Suppose we need a bulk modulus of 179.25 GPa, within 4.00 GPa, and have 12 crystals of space group P-43m to choose from. Using PET-OMat-S+D3(BJ) in UPET 0.3.1, we calculate the bulk modulus of one candidate after another. From earlier calculations we already know the volume per atom for each candidate:

| candidate | volume per atom (Å³) |
|---|---|
| Al4As3P | 22.1 |
| Zn4Te3Se | 26.8 |
| Al4Sb3As | 27.5 |
| Al3InN4 | 11.6 |
| Hg4Te3Se | 33.8 |
| Al4AsP3 | 20.8 |
| Cd4Te3Se | 33.2 |
| In4Sb3P | 32.6 |
| SnI4 | 45.0 |
| Mg4Te3Se | 31.1 |
| AlIn3N4 | 14.2 |
| In4SbP3 | 27.8 |

We can use a trend from earlier results: in crystals of space group P-43m, a larger volume per atom usually comes with a lower bulk modulus.

1. First comes AlIn3N4: 141.90 GPa.
2. The result is below the target, so we move to a smaller volume per atom. The crystal Al3InN4, at 11.6 Å³, gives 181.13 GPa.

This crystal meets the target within the tolerance, and the search ends after two runs.